Finding the pressure that gives PbSb2O6 (R-3m) a desired volume per atom

Calculations with PBE in VASP 6.6.1 are used to determine the pressure at which PbSb2O6 (R-3m) reaches a volume per atom of 13.163 Å³, allowing a deviation of 0.020 Å³. Calculations are available only at 0, 1.5, 3 and 4.5 GPa, so the answer can be given only in terms of these settings.

At 0 GPa, the initial run produces 13.500 Å³.
The present value is too high. Given that pressure lowers the volume per atom, the appropriate step is towards 3 GPa, and the run at that setting returned 13.174 Å³.
Since this agrees with the target of 13.163 Å³ within the tolerance, no further runs are needed.